**Which of the crystals that contain molybdenum reaches the wanted formation energy?**

Which of 16 crystals that contain molybdenum has a formation energy of -0.993 eV/atom, within 0.040 eV/atom? We calculate the formation energy one candidate at a time with PET-OMat-S in UPET. For each candidate, the mean nearest-neighbour distance is already known from earlier calculations:

| candidate | mean nearest-neighbour distance (Å) |
|---|---|
| AlMoN2 (P-3m1) | 2.067 |
| TaAl2W3Mo2 (C2) | 2.577 |
| TiMoN2 (P312) | 2.153 |
| TaNb4W8Mo (Amm2) | 2.753 |
| MoN (WC type) | 2.187 |
| Ta6Mo (C2/m) | 2.799 |
| Nb3W2Mo2 (Fmm2) | 2.751 |
| ZrMoN2 (R-3m) | 2.221 |
| HfRuMoN3 (I4mm) | 2.092 |
| Hf2TiMoN4 (I4/mmm) | 2.176 |
| Co6WMo (P-6m2) | 2.495 |
| MoTe2 (Pa-3) | 2.772 |
| ZrVMo2 (P2/m) | 2.671 |
| Hf2TiMo (Heusler) | 2.910 |
| NiRuWMo (Pmm2) | 2.667 |
| TiCo2MoSi2 (Pmc2_1) | 2.366 |

Earlier results for crystals that contain molybdenum show that those with a larger mean nearest-neighbour distance mostly have a higher formation energy, and this guides the choice.

The first candidate is TiCo2MoSi2, and its formation energy comes out at -0.688 eV/atom.

To bring the value down, we take Hf2TiMoN4, a crystal with a smaller mean nearest-neighbour distance of 2.176 Å. The result is -1.399 eV/atom.

By linear estimate from the last two results, the target lies near a mean nearest-neighbour distance of 2.284 Å. The closest remaining candidate, ZrMoN2 at 2.221 Å, gives -1.004 eV/atom.

The result identifies this crystal as the one sought, which completes the search.